At which biaxial strain in the (110) plane does SnF2 (P4_12_12) have a static permittivity of 14.9, within 0.1? We answer this question with PBE calculations in the unnamed code. Our runs are limited to the settings -1, 0, +1 and +2 %.

We start at 0 % and obtain 14.2.

Because the result is too low and one run gives no direction, we add a run at -1 %, which yields 14.9.

This meets the target of 14.9 within the tolerance, and the search finishes after two runs.